Screening crystals that contain zirconium for a given maximum zone-centre phonon frequency without LO shift

The maximum zone-centre phonon frequency without LO shift of 10 crystals that contain zirconium is calculated one candidate after another with LDA in GPAW, until one is within 20.0 cm⁻¹ of 591.0 cm⁻¹. From earlier calculations, the mean nearest-neighbour distance of each candidate is known. The values are given in the following table.

<table>
<tr><th>candidate</th><th>mean nearest-neighbour distance (Å)</th></tr>
<tr><td>ZrGeO4 (I-4m2)</td><td>1.916</td></tr>
<tr><td>ZrHfN2 (P-6m2)</td><td>2.242</td></tr>
<tr><td>ZrO2 (I4_1/amd)</td><td>2.041</td></tr>
<tr><td>ZrNbC2 (P4/mmm)</td><td>2.251</td></tr>
<tr><td>ZrSi (Cmmm)</td><td>2.720</td></tr>
<tr><td>BaZrO3 (cubic perovskite)</td><td>2.242</td></tr>
<tr><td>ZrPI (P3m1)</td><td>2.665</td></tr>
<tr><td>ZrRhAs (half-Heusler)</td><td>2.596</td></tr>
<tr><td>ZrGe2SnO6 (Fm-3m)</td><td>2.157</td></tr>
<tr><td>Zr2Au (I4/mmm)</td><td>2.927</td></tr>
</table>

For crystals that contain zirconium, earlier results indicate that the maximum zone-centre phonon frequency without LO shift is mostly lower when the mean nearest-neighbour distance is larger. This rule guided the next choice.

For the first candidate, ZrGe2SnO6, the result is 893.0 cm⁻¹. Since the value is too high, the next candidate should have a larger mean nearest-neighbour distance. ZrRhAs (2.596 Å) is chosen and gives 232.8 cm⁻¹. A straight line through the last two results puts the target at a mean nearest-neighbour distance of about 2.358 Å. Of the candidates left, ZrNbC2 comes nearest, with 2.251 Å, and it gives 635.6 cm⁻¹. Based on the results and the rule used to guide the search, the crystal sought should have a mean nearest-neighbour distance between 2.251 Å and 2.596 Å. None of the remaining candidates falls within these limits, so the search was stopped. The nearest value came from ZrNbC2 (635.6 cm⁻¹).